Choice of biaxial strain in the (001) plane for a required density in SiGe (zinc blende)

For SiGe (zinc blende), which biaxial strain in the (001) plane gives a density of 3.73 g/cm³ within 0.01 g/cm³? Calculations with optB88-vdW in CP2K answer this. Runs are possible at -1.6, -0.8, 0, +0.8 and +1.6 % only.

We begin at +1.6 % and get 3.69 g/cm³.

The value so far is too low. Since stretching a crystal usually lowers its density, the next setting is 0 %. It gives 3.77 g/cm³.

By a straight line through the last two results, the target lies at about +0.80 %. Closest setting: +0.8 %. It gives 3.73 g/cm³.

That meets the target of 3.73 g/cm³ within the tolerance. No further runs are needed.

Table of all runs, in the order performed:

| strain (%) | density (g/cm³) |
|---|---|
| 1.6 | 3.69 |
| 0 | 3.77 |
| 0.8 | 3.73 |